Search over the biaxial strain in the (001) plane for TiSnPb2O6 (P4mm), target mean nearest-neighbour distance 2.0871 Å, tolerance 0.0010 Å. Method PBEsol, program GPAW 26.7.0. Settings that can be run are limited to -1, 0, +1 and +2 %.

Starting at 0 %, the result is 2.0773 Å. Value too low at this point. Because stretching a crystal usually moves its atoms apart, the correction points toward +1 %. Run at +1 %: 2.0867 Å. That meets the target 2.0871 Å within tolerance. Search stopped after two runs.